### Finding a crystal with the right ionisation energy among films with (100) faces that contain selenium

Which of 11 films with (100) faces that contain selenium has an ionisation energy of 4.627 eV, within 0.060 eV? We calculate the ionisation energy with LDA in VASP, one candidate at a time. The table below lists the band gap of each candidate, taken from earlier calculations.

| candidate | crystal structure | film | band gap (eV) |
|---|---|---|---|
| CuBiSeO(100) | P4/nmm | 3.9 Å | 0.36 |
| Sc2GeTe2Se2(100) | Imm2 | 5.6 Å | 0.48 |
| ScIn3Te2Se2(100) | – | 8 Å, Se at the surface | 0.82 |
| Zn3SeS2(100) | Imm2 | 5.7 Å | 2.03 |
| Li2Bi2Se3S(100) | Imm2 | 11.2 Å | 0.72 |
| Bi2Se3(100) | Pnma | 11.6 Å | 0.89 |
| GaTlSe2(100) | I4/mcm | 15.6 Å | 0.40 |
| Zn4CdSe5(100) | I-4m2 | 8.0 Å | 1.61 |
| Pb5SeS4(100) | I4/mmm | 8.3 Å | 1.01 |
| Ag2Se(100) | Cmcm | 4.5 Å | 1.66 |
| Y4Te4SeS(100) | Imm2 | 8.9 Å | 0.45 |

For films with (100) faces that contain selenium, earlier results suggest that a larger band gap usually goes with a higher ionisation energy. This helps us decide which candidate to try.

First up is Li2Bi2Se3S(100), for which we obtain 5.030 eV. To bring the value down toward the target, we try CuBiSeO(100), with a smaller band gap of 0.36 eV. The result is 3.979 eV. If the band gap and the result were linked by a straight line, the target would sit at about 0.58 eV. We choose Sc2GeTe2Se2(100), whose band gap of 0.48 eV is closest, and get 4.855 eV. A linear estimate from the last two results suggests a band gap of about 0.45 eV. Among the crystals still left, Y4Te4SeS(100) is nearest, at 0.45 eV. Its result is 4.339 eV. The search is now finished, and it has not found the crystal we were after. From the rule behind the search and the values computed so far, the band gap should fall between 0.45 eV and 0.48 eV. Checking the remaining candidates shows that none of them is in this range. The nearest result came from Sc2GeTe2Se2(100), at 4.855 eV.